Control of the maximum zone-centre phonon frequency without LO shift of YSe (rock salt) by biaxial strain in the (001) plane

Calculations with PBEsol in GPAW 26.7.0 were used to find the biaxial strain in the (001) plane at which YSe (rock salt) has a maximum zone-centre phonon frequency without LO shift of 241.2 cm⁻¹, within 2.0 cm⁻¹. Only the settings -3, -2, -1 and 0 % can be computed.

A first calculation at 0 % yielded 213.9 cm⁻¹.

The search began at an extreme setting. That run gave a value below the target. All remaining candidates therefore lie on one side. The next run, at -2 %, gives 240.0 cm⁻¹.

This lies within the tolerance of the target value. No further runs are needed.